You wanted to know what biaxial strain in the (001) plane brings the in-plane stress of ScInSe3 (I-4m2) to 3.134 GPa, give or take 0.300 GPa. I ran PET-OMAD-S calculations in UPET to find out. Bear in mind that the only settings available for runs are -3, -1.5, +1.5 and +3 %.

The first run, at −3 %, gave −3.934 GPa.

Because more stretching needs more tensile stress, a value that is too low tells you which side of the range to search. I therefore went to +1.5 % and got 1.646 GPa.

Fitting a straight line to the last two runs points to about +2.7 %. The run at +3 %, as close to that as the settings allow, gave 2.973 GPa.

That falls within the tolerance, so no further runs were needed.

In case it's useful, here is the full set of runs, in the order they were done.

| strain (%) | in-plane stress (GPa) |
|---|---|
| −3 | −3.934 |
| 1.5 | 1.646 |
| 3 | 2.973 |